Determination of the biaxial strain in the (111) plane at which TiRuTe (half-Heusler) attains a target density

The question addressed was at which biaxial strain in the (111) plane the density of TiRuTe (half-Heusler) attains 7.836 g/cm³, within 0.020 g/cm³. It was answered by rSCAN calculations performed with VASP. The accessible settings are restricted to 0, +1.5, +3 and +4.5 %, and no runs are possible at any other value.

The starting point was 0 %, for which 8.083 g/cm³ was found. So far the result is too high. It is known that stretching a crystal usually lowers its density. Accordingly, +1.5 % is chosen as the next setting, and 7.962 g/cm³ is obtained. The last two results, joined by a straight line, place the target at about +3.1 %. At +3 %, the nearest setting available, 7.838 g/cm³ was obtained. The tolerance is met, and the search is concluded with three runs in total.